**Adjusting the pressure to obtain a chosen lattice parameter c for Al4SbPS3 (P-6m2)**

The question addressed by these PBE+D3(BJ) calculations in CP2K 2026.2 is at which pressure the lattice parameter c of Al4SbPS3 (P-6m2) equals 3.62 Å, within a tolerance of 0.01 Å. Only the settings 0, 2, 4 and 8 GPa were available for the runs.

A first calculation at 0 GPa returns 3.67 Å. At this point the result is too high. It is known that pressure usually shortens the lattice parameters. This points the search toward 4 GPa, where the value is 3.58 Å.

A linear estimate from the last two results places the target near 2.2 GPa, so the next run is at 2 GPa, the closest available setting. It yields 3.62 Å. This is within the tolerance of the target, so the search ends here.